**Locating a chosen minimum direct gap among crystals with the wurtzite structure**

Which of 9 crystals with the wurtzite structure has a minimum direct gap of 1.67 eV, within 0.20 eV? To find out, the minimum direct gap is calculated with PBE in the unnamed plane-wave code for one candidate at a time.

For every candidate the shortest interatomic distance is already known from earlier calculations. The table below collects these values.

| candidate | shortest distance (Å) |
|---|---|
| ZnS | 2.36 |
| GeSe | 2.60 |
| CdSe | 2.68 |
| AlN | 1.90 |
| BN | 1.57 |
| GaN | 1.97 |
| AlAs | 2.48 |
| BeO | 1.66 |
| SiC | 1.89 |

Within crystals with the wurtzite structure, earlier results show the minimum direct gap mostly falling as the shortest interatomic distance rises, so that a larger shortest interatomic distance points to a smaller minimum direct gap. This guides the selection.

For GeSe, the first candidate, the calculation gives 1.29 eV. Below the target as it is, this result calls for a crystal with a smaller shortest interatomic distance. The choice falls on AlAs, with 2.48 Å, which gives 1.70 eV. The crystal sought is therefore this one, found within the tolerance of the target after two runs.